The task: find, among 9 crystals of four elements, a crystal whose mean nearest-neighbour distance is 1.724 Å, within 0.030 Å. Each candidate gets its own PET-OMat-S calculation in UPET. Our starting point is the mean atomic mass of each candidate, listed below.

```
candidate          mean atomic mass (u)
ZrHf2TiO8 (P-4m2)                  52.0
SnPb2Te2Se (Imm2)                 144.5
HfTi2VO8 (P2)                      37.8
MgMnPtO4 (Imma)                    48.3
Zn2HgTe2Se (P3m1)                 110.9
TaNb2VO10 (Amm2)                   41.3
LiMgPO4 (Pnma)                     18.0
MnGaS2I (P2/m)                     63.1
CuHgSeS (P3m1)                     93.8
```

Earlier results for crystals of four elements show that those with a higher mean atomic mass mostly have a larger mean nearest-neighbour distance. We use this to guide the choice.

We begin the search with MnGaS2I and obtain 2.511 Å.

Too high. A lower mean atomic mass should help, so we try LiMgPO4 (18.0 u) and get 1.707 Å.

That value matches the target, 1.724 Å, and the search ends after two runs.